The task is to find the biaxial strain in the (001) plane that brings the mean nearest-neighbour distance of CoSi2 (fluorite) to 2.2927 Å, within 0.0009 Å. Each run is a PBEsol calculation in VASP 6.6.1. Only the settings -1.6, -0.8, 0, +0.8 and +1.6 % are open to us.

At 0 %, the first run yields 2.3006 Å. At this point the value is too high. A known fact helps here: stretching a crystal usually moves its atoms apart. It points the search toward −0.8 %. The value for −0.8 % is 2.2965 Å. By a linear estimate, the target lies at about −1.54 %. The nearest setting available is −1.6 %, which yields 2.2929 Å. This meets the target within the tolerance. The search took three runs.